We want to find the share of Al replaced by Sc at which the Debye temperature of AlN (zinc blende) reaches 541.7 K, within 20.0 K. To answer this, we run HSE06 calculations in the unnamed code. Only the following settings can be computed: 0, 25, 50, 75 and 100 %.

A first run at 75 % gives a value of 573.8 K. This is too high, and a single run does not tell us which way to go, so we make a second run at 50 %. It gives 641.6 K. That took us further from the target, so we try 100 % instead, on the other side, and obtain 529.9 K. Since this falls within the tolerance, the search ends after three runs. By interpolation between the runs, the exact value 541.7 K corresponds to about 93.3 %.